At which biaxial strain in the (0001) plane does the mean nearest-neighbour distance of YSc2InN4 (R3m) reach 2.329 Å, within 0.001 Å? Calculations with PBE in VASP answer this. Runs can only be done at -0.75, 0, +0.75 and +1.5 %.

The search starts at +0.75 %. The result is 2.320 Å. The current result is too low, and stretching a crystal usually moves its atoms apart. The search therefore continues with +1.5 %, which gives 2.329 Å. This is within the tolerance. The search is complete.